### A search of copper interstitials for a given defect formation energy

Which of 11 copper interstitials has a defect formation energy of 2.93 eV, within 0.08 eV? The defect formation energy is calculated with MACE-MPA-0 in MACE, one candidate at a time. The maximum shift of a host atom of every candidate has been calculated before. These values appear in the table.

| candidate | crystal structure | defect | max. shift of a host atom (Å) |
|---|---|---|---|
| ThCu2Si2 | I4/mmm | Cu interstitial, cell of 26 atoms | 0.421 |
| ZnCu2GeS4 | I-42m | Cu interstitial, cell of 33 atoms | 0.154 |
| Si2GeO6 | C2 | Cu interstitial, cell of 55 atoms | 0.112 |
| RbI | rock salt | Cu interstitial, cell of 33 atoms | 0.527 |
| LuNiP | half-Heusler | Cu interstitial, cell of 25 atoms | 0.117 |
| GaIn3P4 | P-4m2 | Cu interstitial, +1.6% biaxial strain in the (001) plane, cell of 33 atoms | 0.066 |
| Zr5CuSn3 | P6_3/mcm | Cu interstitial, cell of 37 atoms | 1.077 |
| La2Lu2Y2O9 | P3m1 | Cu interstitial, cell of 46 atoms | 0.700 |
| AlGaIn2O6 | P-6m2 | Cu interstitial, cell of 31 atoms | 1.194 |
| Si | diamond | Cu interstitial, cell of 55 atoms | 0.064 |
| ZrHf2TiO8 | Pmm2 | Cu interstitial, cell of 25 atoms | 0.251 |

Earlier work on copper interstitials links maximum shift of a host atom to defect formation energy. A larger maximum shift of a host atom mostly comes with a higher defect formation energy. The choice of candidates follows this.

1. The first candidate is the Cu interstitial in Si. Its defect formation energy comes out at 1.25 eV.
2. This is too low. The next candidate should have a larger maximum shift of a host atom. The Cu interstitial in Zr5CuSn3, at 1.077 Å, gives 2.33 eV.
3. Too low. Next comes the Cu interstitial in AlGaIn2O6, whose maximum shift of a host atom is larger at 1.194 Å. Its result is 3.28 eV.

The search ends without a match. The results so far and the search rule place the wanted maximum shift of a host atom between 1.077 Å and 1.194 Å. None of the untried candidates falls in that range. The closest result was 3.28 eV, for the Cu interstitial in AlGaIn2O6.